The mean nearest-neighbour distance of NiO (rock salt) depends on the biaxial strain in the (110) plane. Runs with MACE-MPA-0 in MACE are used to find where it comes to 2.1088 Å, within 0.0020 Å. Runs can only be done at -1.6, -0.8, 0, +0.8 and +1.6 %. Nothing in between is available.

The search begins at +0.8 %, with a result of 2.1274 Å.

We know that stretching a crystal usually moves its atoms apart. With the value so far too high, the next setting to try is -0.8 %. It gives 2.1076 Å.

The target of 2.1088 Å is met within the tolerance, and the search finishes after two runs.